The task here is to find, among 11 crystals that contain bismuth, a crystal whose formation energy is -1.95 eV/atom within 0.08 eV/atom. Each candidate is calculated in turn with MACE-MPA-0 in MACE 0.3.16.

For each candidate, the mean nearest-neighbour distance is already known from earlier calculations, and we list it below.

<table>
<tr><th>candidate</th><th>mean nearest-neighbour distance (Å)</th></tr>
<tr><td>AlBiAsP (P3m1)</td><td>2.5410</td></tr>
<tr><td>RbRu2BiO6 (P4/mmm)</td><td>2.1396</td></tr>
<tr><td>Si2Bi2O7 (Fd-3m)</td><td>1.9475</td></tr>
<tr><td>AlInBiP (P3m1)</td><td>2.5871</td></tr>
<tr><td>SnPbBiSbCl2O4 (Amm2)</td><td>2.4133</td></tr>
<tr><td>CuBi (NiAs type)</td><td>2.7159</td></tr>
<tr><td>Li2NbBiO6 (R3)</td><td>2.0161</td></tr>
<tr><td>BaSrFeBiSe6 (F-43m)</td><td>2.7324</td></tr>
<tr><td>Mg2BiBr (R-3m)</td><td>2.9681</td></tr>
<tr><td>Bi4P (I4/mmm)</td><td>3.1985</td></tr>
<tr><td>TiAl2BiO6 (P4/mmm)</td><td>2.0008</td></tr>
</table>

For crystals that contain bismuth, earlier results indicate that the formation energy is mostly higher where the mean nearest-neighbour distance is larger. The choice of candidates follows this trend.

We begin with BaSrFeBiSe6, whose formation energy comes out at -0.75 eV/atom. The result lies above the target, and we therefore turn to a crystal with a smaller mean nearest-neighbour distance: RbRu2BiO6, whose mean nearest-neighbour distance is 2.1396 Å. It gives -1.18 eV/atom. This is too high, so the next candidate should have a smaller mean nearest-neighbour distance. We take Si2Bi2O7, with a mean nearest-neighbour distance of 1.9475 Å, and obtain -2.02 eV/atom. This crystal therefore meets the target of -1.95 eV/atom within the tolerance, and the search ends after three runs.